For Al3GaIn2N6 (P31m), the strain along [0001] under uniaxial stress that gives an effective hole mass of 0.452 mₑ within 0.005 mₑ is determined with RPBE, using SIESTA. Before these calculations, the structures were relaxed with PBE. Runs are restricted to -2.4, -1.2, 0, +1.2 and +2.4 %.

The initial calculation is performed at -1.2 % and yields 0.514 mₑ. The value lies above the target. To establish the direction, a further run is made at +1.2 %, which gives 0.470 mₑ. From a straight line through the two most recent results, the target is expected near +2.2 %. At +2.4 %, the closest available setting, 0.451 mₑ is obtained. The result is close enough to 0.452 mₑ, so the search is ended. In total, three runs were made.